This search looked for a crystal among 9 films that contain manganese whose surface energy was 0.65 J/m² to within 0.05 J/m². Each candidate was calculated separately with PBEsol in GPAW 26.7.0. Earlier calculations had already given mean nearest-neighbour distance for every candidate. These values are listed below.

| candidate | crystal structure | film | mean nearest-neighbour distance (Å) |
|---|---|---|---|
| MnTe2(001) | Pa-3 | 12.6 Å | 2.567 |
| SrMn2As2(11-20) | P-3m1 | 7.9 Å | 2.499 |
| MnNi(110) | CsCl type | 6.1 Å | 2.433 |
| Mn2Ga5(100) | P4/mbm | 4.3 Å | 2.446 |
| MnFeCoPt(110) | P4mm | 4.0 Å | 2.422 |
| MnAlGe(001) | P4/nmm | 11.7 Å | 2.556 |
| LaMn2Si2(101) | I4/mmm | 11.1 Å | 2.471 |
| MnAlFe2(110) | Heusler | 7.9 Å | 2.394 |
| Mn2AsP(010) | Pmc2_1 | 17.7 Å | 2.277 |

Earlier results for films that contain manganese showed that those with a larger mean nearest-neighbour distance mostly had a lower surface energy. This guided the choice of candidates.

Starting with MnFeCoPt(110), the result was 2.24 J/m².

Being too high, the value called for a crystal with a larger mean nearest-neighbour distance. MnTe2(001), at 2.567 Å, was chosen and gave 0.62 J/m².

This crystal was accepted as the one sought, which ended the search.